The target is a volume per atom of 13.069 Å³ for Ta2O5 (Cm), with an accepted deviation of 0.010 Å³. The required share of Ta replaced by Nb is found from a series of SevenNet-0+D3(BJ) calculations in SevenNet. The available settings are limited to 0, 16.7, 50, 83.3 and 100 %, and no runs are possible at other values.

A first calculation at 83.3 % yields 13.239 Å³. This value is above the target. Since the direction of the required change cannot be inferred from a single run, a second run is made at 100 %, which gives 13.283 Å³. A linear estimate places the target at about 19 %. Since 16.7 % is the nearest setting available, the next run is made there, with a result of 13.074 Å³. The search therefore ends, the target of 13.069 Å³ having been reached within the tolerance after three runs.